### Selection of a crystal by volume per atom among crystals of two elements

The task is to find which of 13 crystals of two elements has a volume per atom of 19.33 Å³, within 0.80 Å³. The volume per atom is calculated for one candidate at a time with PBE in CP2K 2026.2. For all candidates the mean atomic mass is available in advance:

| candidate | structure | mean atomic mass (u) |
|---|---|---|
| TiAs | P4/mmm | 61.39 |
| CdAu | CsCl type | 154.69 |
| MgO2 | Pa-3 | 18.77 |
| CuO | C2/c | 39.77 |
| CuO | R3m | 39.77 |
| SnO2 | rutile | 50.24 |
| AgBr | CsCl type | 93.89 |
| CdF2 | R-3m | 50.14 |
| CuO | P4_2/mmc | 39.77 |
| MgAu | CsCl type | 110.64 |
| MoTe2 | P6_3/mmc | 117.05 |
| GeSe | zinc blende | 75.80 |
| CaSe | zinc blende | 59.52 |

Among crystals of two elements, a higher mean atomic mass has mostly been found together with a larger volume per atom in earlier results. This trend is used to select candidates. Starting with GeSe, the result is 31.97 Å³. Too high. Moving to a lower mean atomic mass, the next run is MgO2 (mean atomic mass 18.77 u), with a result of 9.97 Å³. The result falls short of the target. The next candidate has a higher mean atomic mass: TiAs (61.39 u), which gives 18.74 Å³. This is the required crystal. The search is complete after three runs.